Finding the biaxial strain in the (001) plane at which YSc2InN4 (Pmm2) reaches a given in-plane stress

In this exercise, the biaxial strain in the (001) plane is varied until the in-plane stress of YSc2InN4 (Pmm2) equals 4.57 GPa within 0.80 GPa. The values are calculated with r2SCAN using VASP 6.6.1. Only the settings -2, -1, +1 and +2 % may be used for runs. Intermediate values are not accessible.

Starting at -1 %, we obtain -4.29 GPa.
Because more stretching needs more tensile stress, a result that is too low tells us on which side of the current setting to look. The next run uses +2 % and yields 7.90 GPa.
Drawing a straight line through the two most recent points, we expect the target at roughly +1.2 %. The closest setting we can use is +1 %. It gives 4.08 GPa.
The result therefore meets the target within the tolerance. In total, three runs were needed.